# Finding the share of Br replaced by Cl at which K2PdBr4 (P4/mmm) reaches the wanted effective electron mass

At what share of Br replaced by Cl does K2PdBr4 (P4/mmm) reach an effective electron mass of 0.94 mₑ, to within 0.01 mₑ? I run LDA calculations in PySCF to answer that. For the structures, I rely on relaxations done with PBEsol before the present calculations. The available runs cover 0, 25, 75 and 100 %, with nothing in between.

At 25 %, the first run comes out at 0.75 mₑ. The value lies below the target. To find the direction, I add a run at 0 %, which gives 0.73 mₑ.

Since the last step moves away from the target, I run 75 % instead and get 0.85 mₑ. The value moves toward the target without reaching it, so I go on to 100 % and get 0.94 mₑ. This lies within the tolerance, so I stop the search.